At which strain along [1-100] under uniaxial stress does the uniaxial stress of Zn6Te5Se (P3m1) come to -1.42 GPa, within 0.10 GPa? This is found out here by a series of calculations with Stillinger-Weber, carried out in LAMMPS 22 Jul 2025. Runs are restricted to a fixed set of settings, namely -2, -1, +1 and +2 %.

The first run is made at +2 %, and a value of 1.19 GPa is obtained. So far the result is too high. It is known that more stretching needs more tensile stress. Accordingly, -1 % is tried next, and -0.65 GPa is obtained. If a straight line is drawn through the last two results, the target is reached at about -2.3 %. The run is made at the nearest available setting, -2 %, and gives -1.37 GPa. The target is therefore met within the tolerance, and the search ends here after three runs.